Choosing the share of N replaced by B at which Hf3CN2 (P-3m1) attains a required lattice parameter a

This section looks for the share of N replaced by B at which the lattice parameter a of Hf3CN2 (P-3m1) comes to 3.2265 Å (to within 0.0010 Å). The calculations use PET-OMAD-S in UPET. The choice of settings is limited to 0, 5.56, 12.5 and 25 %, and no further values can be calculated.

The first run, at 0 %, gives 3.2112 Å. With the first run already at an end of the range and its value too low, there was just one direction left to go. Moving that way to 5.56 % gave 3.2181 Å. A linear estimate from the last two runs puts the target at roughly 12.3 %. We therefore run at 12.5 %, the closest available setting, and obtain 3.2272 Å. That is close enough to the target to count, and the search ends here.